Defect formation energy among point defects in crystals that contain nitrogen

We calculate the defect formation energy of 9 point defects in crystals that contain nitrogen one after the other with MACE-MPA-0 in MACE, until a value lies within 0.4 eV of 6.5 eV. The candidates and their outward shifts of the neighbours, as obtained in earlier calculations, are as follows.

```
candidate  crystal structure                                             defect  mean outward shift of neighbours (Å)
W5MoN6                  Pmm2          W vacancy (site 3 of 3), cell of 23 atoms                                  0.01
Zr4CN3                  Pmmm          N vacancy (site 1 of 2), cell of 31 atoms                                  0.06
InAlN2                  P3m1  Al-on-In antisite (site 2 of 4), cell of 48 atoms                                 −0.23
HfWN2                  P-6m2                        W vacancy, cell of 35 atoms                                  0.12
SiGe5N8                   Pm          N vacancy (site 6 of 8), cell of 27 atoms                                 −0.12
Zr3HfCN3                 R3m  Hf-on-Zr antisite (site 3 of 3), cell of 32 atoms                                 −0.03
ScInN2                  P2/m  Sc-on-In antisite (site 1 of 2), cell of 24 atoms                                 −0.04
Si3Ge3N8                 P-6  Si-on-N antisite (next to 3 Si), cell of 28 atoms                                  0.41
SiGe4SnN8                R3m         Ge vacancy (4-fold site), cell of 27 atoms                                  0.11
```

The search draws on a trend seen earlier for point defects in crystals that contain nitrogen: a larger outward shift of the neighbours mostly comes with a higher defect formation energy.

1. The search begins with the Hf-on-Zr antisite in Zr3HfCN3, which gives −0.2 eV.
2. Since the value is below the target, the next candidate has a larger outward shift of the neighbours: the Si-on-N antisite in Si3Ge3N8 at 0.41 Å, giving 6.5 eV.

With this result the crystal in question is found, after two runs.